Finding a suitable formation energy among crystals of space group P-6m2

Using PBEsol in the unnamed code, we calculate the formation energy of 13 crystals of space group P-6m2 one at a time until one reaches -1.4110 eV/atom, within 0.0600 eV/atom.

Each candidate's mean nearest-neighbour distance is known from earlier calculations. These values are shown below.

| candidate | mean nearest-neighbour distance (Å) |
|---|---|
| Zr3NbN4 | 2.236 |
| Zr2CN | 2.283 |
| InCu4 | 2.576 |
| BaLa3As3S | 2.935 |
| TiTa2N3 | 2.181 |
| NbRuMoC | 2.268 |
| CuRu3 | 2.598 |
| Th2Au3Pd | 2.870 |
| Nb4WC2N3 | 2.206 |
| CaMg14W | 3.007 |
| TaNb5N6 | 2.192 |
| Ta3MoN4 | 2.200 |
| TiTaCo6 | 2.441 |

Earlier results give a useful pointer here: among crystals of space group P-6m2, those with a larger mean nearest-neighbour distance tend, in most cases, to have a higher formation energy as well. The search starts with Nb4WC2N3, whose formation energy is found to be -0.9095 eV/atom. This is too high, so a crystal with a smaller mean nearest-neighbour distance is chosen next: TaNb5N6, with a mean nearest-neighbour distance of 2.192 Å. It gives -1.3087 eV/atom. Since the value is too high, we move to a crystal with a smaller mean nearest-neighbour distance, namely TiTa2N3 at 2.181 Å. Its result is -1.4268 eV/atom. This crystal is therefore the one being looked for, and the search stops.